**Selection by ionisation energy among films that contain fluorine**

The task is to find which of 15 films that contain fluorine has an ionisation energy of 5.58 eV, within 0.20 eV. The ionisation energy is calculated for one candidate at a time with PBE in GPAW. From previous calculations, the following values of the mean nearest-neighbour distance are known for the candidates.

```
candidate        crystal structure                    film  mean nearest-neighbour distance (Å)
CaMgF4(010)                   Cmmm                  14.3 Å                                2.072
PdPtF8(100)                     C2                   6.7 Å                                1.908
Sr4BrN2F(11-20)                  –  8 Å, Br at the surface                                2.500
NaYF4(11-20)                  R-3m                   3.9 Å                                2.169
CaF2(010)                     Pnma                   7.3 Å                                2.268
MgF2(001)                     Pa-3                   5.0 Å                                1.941
Sr4N2ClF(11-20)                  –  8 Å, Cl at the surface                                2.495
K2TiF6(10-10)                P-3m1                   5.0 Å                                2.087
Pb2ClOF(110)                  Cmme                   8.0 Å                                2.400
Cs2IF(11-20)                  R-3m                   9.6 Å                                3.095
KNaGeF6(110)                 F-43m                   8.8 Å                                1.976
BaGeF6(11-20)                 R-3m                  11.2 Å                                1.958
BaClF(100)                  P4/nmm                   4.4 Å                                2.736
SrF2(311)                 fluorite                   5.3 Å                                2.320
Rb2SnF6(10-10)               P-3m1                  10.7 Å                                2.199
```

Earlier results for films that contain fluorine show that those with a larger mean nearest-neighbour distance mostly have a lower ionisation energy. This trend guides the choice of candidates here.

The search began with PdPtF8(100). Its ionisation energy came out as 8.59 eV.

The result exceeds the target. The next candidate is therefore Pb2ClOF(110), whose mean nearest-neighbour distance is larger at 2.400 Å. Its result was 5.52 eV.

The result matches the target of 5.58 eV, so this is the crystal that was looked for. The search took two runs.